### Searching crystals of four elements for a chosen shear modulus

This search goes through 13 crystals of four elements to find one whose shear modulus is 21.32 GPa, within 3.00 GPa. Candidates are run one at a time with r2SCAN in the unnamed code.

Earlier calculations give the volume per atom of each candidate, listed in the table below.

| candidate | structure | volume per atom (Å³) |
|---|---|---|
| Ga2CuPS2 | I-4m2 | 19.168 |
| AlGa2In3N6 | P31m | 13.268 |
| AlIn3Sb3N | P3m1 | 28.478 |
| Ca2MgTeO6 | Fm-3m | 11.796 |
| ZrHfSiGe | P4/mmm | 19.784 |
| Ti4Fe8SnC3 | Pm-3m | 10.638 |
| FeCu3Se2S2 | P-42m | 19.949 |
| ScAlGa2N4 | P-42m | 11.864 |
| Zn2CdHgS4 | P3m1 | 22.520 |
| ZrTiPb2O6 | Cm | 13.814 |
| TaAl5CuW | P4/mmm | 14.934 |
| GaInAg2Te4 | I-4 | 32.379 |
| TaAlNiCu | P4mm | 13.313 |

Among crystals of four elements, a larger volume per atom has mostly gone with a lower shear modulus in earlier results, and the search uses this to choose the next candidate.

For the first candidate, TaAl5CuW, the calculation gives 100.36 GPa. Too high, so we choose a larger volume per atom. The next candidate is AlIn3Sb3N (28.478 Å³), which gives 14.47 GPa. The result is below the target. We move to a crystal with a smaller volume per atom, FeCu3Se2S2 at 19.949 Å³, and obtain 20.17 GPa. This crystal therefore meets the target of 21.32 GPa, and the search is complete after three runs.